## Which of the crystals of space group P2/m has the wanted transverse speed of sound?

Here it is shown how one of 12 crystals of space group P2/m can be found with a transverse speed of sound within 0.05 km/s of 2.44 km/s. Each calculation is made with PET-OMat-S in UPET and covers a single candidate. Earlier calculations have provided the volume per atom of all candidates. They are collected in the following table.

```json
[
  {"candidate": "HfNb2N3", "volume per atom (Å³)": 11.3},
  {"candidate": "LiV2AgO4", "volume per atom (Å³)": 12.5},
  {"candidate": "FeNiPdPt", "volume per atom (Å³)": 13.1},
  {"candidate": "Al5Co2NiIr2", "volume per atom (Å³)": 12.6},
  {"candidate": "MnFe2Pd3", "volume per atom (Å³)": 14.2},
  {"candidate": "MnFe2Pt3", "volume per atom (Å³)": 14.3},
  {"candidate": "YSc2InN4", "volume per atom (Å³)": 12.7},
  {"candidate": "MnFe2Ni3", "volume per atom (Å³)": 11.4},
  {"candidate": "Mn2FeNi", "volume per atom (Å³)": 11.1},
  {"candidate": "ZrHfN2", "volume per atom (Å³)": 11.9},
  {"candidate": "Hf2TiCrN4", "volume per atom (Å³)": 10.5},
  {"candidate": "CaLuScTe2Se2", "volume per atom (Å³)": 29.7}
]
```

In earlier results for crystals of space group P2/m, crystals with a larger volume per atom mostly showed a lower transverse speed of sound. Candidates are therefore picked with this trend in mind.

To begin with, the transverse speed of sound of CaLuScTe2Se2 is calculated. It is 2.16 km/s. A smaller volume per atom should bring the value up, so MnFe2Pt3 is chosen, with 14.3 Å³. Its result is 2.32 km/s. The value is too low. The next candidate is therefore FeNiPdPt, whose volume per atom of 13.1 Å³ is smaller, and 2.73 km/s is found for it. A linear estimate from the last two results gives a volume per atom of about 13.9 Å³ for the target. Among those left, MnFe2Pd3 is nearest with 14.2 Å³. It gives 2.64 km/s. The search ends without a match. From the results obtained so far and the rule used to guide the search, the wanted crystal is expected to have a volume per atom between 14.2 Å³ and 14.3 Å³, but none of the untried candidates falls in that range. The closest result, 2.32 km/s, was obtained for MnFe2Pt3.